### The pressure at which Fe2SeS (P-6m2) reaches a given Fermi velocity

The task is to find the pressure at which Fe2SeS (P-6m2) has a Fermi velocity of 2.68 ×10⁵ m/s, within 0.01 ×10⁵ m/s. The runs use PBEsol in Quantum ESPRESSO. Only the following settings are available: 0, 2, 4 and 6 GPa.

The first run is at 0 GPa. It gives 2.48 ×10⁵ m/s. A value that is too low at an end setting leaves one direction open. The search takes that direction. 4 GPa gives 2.62 ×10⁵ m/s. From the last two runs, a straight line puts the target at about 5.7 GPa. At 6 GPa the value is 2.68 ×10⁵ m/s. The tolerance is met. The search stops here.